Using PBE in VASP, I searched for the strain along [111] under uniaxial stress that brings the mean nearest-neighbour distance of Si (diamond) to 2.357 Å, within 0.001 Å. The available settings are -1.6, -0.8, 0, +0.8 and +1.6 %. No runs are possible between or beyond these values.

My first run was at +0.8 %. It gave 2.369 Å.
The current value is too high. Stretching a crystal usually moves its atoms apart, so I chose 0 % as the next setting. It gave 2.368 Å.
That moved toward the target without reaching it. I continued to −0.8 % and got 2.357 Å.
Since this lies within the tolerance, no further runs were needed. The search took three runs in total.